## Locating the biaxial strain in the (110) plane at which TiN (rock salt) attains a given volume per atom

The aim here is to find the biaxial strain in the (110) plane for which TiN (rock salt) has a volume per atom of 9.31 Å³, within 0.02 Å³, using PBEsol calculations in VASP 6.6.1. Runs are limited to -1, 0, +1 and +2 %, and no intermediate settings are available.

We begin at −1 %, which gives 9.17 Å³.

Physically, stretching a crystal usually gives it more volume. As the value so far is too low, the next run was made with +1 %, which yields 9.43 Å³.

A linear estimate from the last two results places the target near +0.1 %. We therefore run at 0 %, the closest available setting, and obtain 9.30 Å³.

This agrees with the target of 9.31 Å³ within the tolerance, and the search ends after three runs.